Goal: the pressure where WMoO6 (P4/nmm)'s volume per atom comes to 13.877 Å³, within 0.050 Å³. Calculations are done with PBE in VASP. The choice of setting is limited to 0, 2.5, 5 and 10 GPa.

The calculation at 0 GPa comes first. It gives 14.462 Å³. The current value is too high. Physics tells us that pressure lowers the volume per atom. This points to 5 GPa, which gives 13.896 Å³. This is within the tolerance. The search ends.